The question is at which pressure the volume per atom of Na2CuCl3 (P-3m1) reaches 17.2 Å³, within 0.2 Å³. I answered it with PBEsol calculations in VASP. We can only run the calculations at 0, 3, 6 and 12 GPa.

The first setting is 0 GPa. The result is 19.5 Å³.
The value so far is too high. Since pressure lowers the volume per atom, the next run was 6 GPa, which gave 17.3 Å³.
The result is within the tolerance. The search is finished after two runs.